We search 10 crystals that contain aluminium for a volume per atom of 35.97 Å³, within 0.40 Å³, calculating one candidate at a time with PET-OMAD-S in UPET.

For each candidate, the mean atomic mass is already known. Here it is:

| candidate | structure | mean atomic mass (u) |
|---|---|---|
| AlP | WC type | 29.0 |
| Sc3AlO6 | Cm | 25.8 |
| Al2InP3 | P3m1 | 43.6 |
| Al8AsP7 | R3m | 31.7 |
| Sc2AlGa3 | R-3m | 54.3 |
| Al2Cu | Immm | 39.2 |
| Al2AsN | P3m1 | 35.7 |
| AlSbPN | R3m | 48.4 |
| Al2GaIn4P7 | R3m | 57.1 |
| CaAl2Te4 | P-42m | 86.3 |

Earlier results for crystals that contain aluminium show that those with a higher mean atomic mass mostly have a larger volume per atom. We use that to pick which candidate to try.

First up is Al2GaIn4P7. It comes out at 23.17 Å³. That is too low, so we pick a crystal with a higher mean atomic mass: CaAl2Te4, at 86.3 u, which gives 35.72 Å³. Here we find it: this is the crystal we are after.